## Finding the thickness of a film with (110) faces that gives ScAl2GaN4 (P4mm) a wanted surface energy

I ask at which thickness of a film with (110) faces the surface energy of ScAl2GaN4 (P4mm) reaches 1.049 J/m², within 0.005 J/m², and answer it with PET-OMAD-S calculations in UPET 0.3.1. The available settings are limited to 4.3, 6.4, 8.6 and 10.7 Å. No other settings can be run.

The run at 8.6 Å comes first and gives 1.061 J/m². That is too high, and one run does not show which way to go, so I make a second run at 10.7 Å. It gives 1.049 J/m². This meets the target of 1.049 J/m² within the tolerance, so no further run is needed.